# Finding the pressure that gives LaScSi2O7 (C2) a target volume per atom

For LaScSi2O7 (C2), the pressure is sought at which the volume per atom comes to 11.9 Å³ (within 0.1 Å³). Calculations with PBEsol in VASP 6.6.1 were used for this. Apart from 0, 4, 8, 12 and 16 GPa, no settings are accessible to the runs.

Starting at 0 GPa, the result is 12.7 Å³. The value so far is too high. Since pressure lowers the volume per atom, the next run uses 4 GPa, which gives 12.3 Å³. A straight line through the last two runs reaches the target at about 8.0 GPa. The nearest available setting is 8 GPa, which gives 11.9 Å³. The result is close enough to the target of 11.9 Å³, and three runs were needed in total.